Goal: the pressure at which the linear thermal expansion coefficient at 300 K of LaPb3 (Cu3Au type) reaches 21 ×10⁻⁶/K, within 1 ×10⁻⁶/K. Calculations with PET-OMAD-S in UPET 0.3.1 answer this. The available settings are limited to 0, 2, 4 and 8 GPa.

We start at 0 GPa and obtain 25 ×10⁻⁶/K.

Since the first run, at an extreme setting, came out too high, settings on only one side are left. Next: 4 GPa, giving 17 ×10⁻⁶/K.

The last two runs, joined by a straight line, point to about 2.0 GPa. The nearest setting available is 2 GPa, which gives 21 ×10⁻⁶/K.

This is within tolerance of the target, so the search ends.

All runs described above, in the order made:

| pressure (GPa) | linear thermal expansion at 300 K (×10⁻⁶/K) |
|---|---|
| 0 | 25 |
| 4 | 17 |
| 2 | 21 |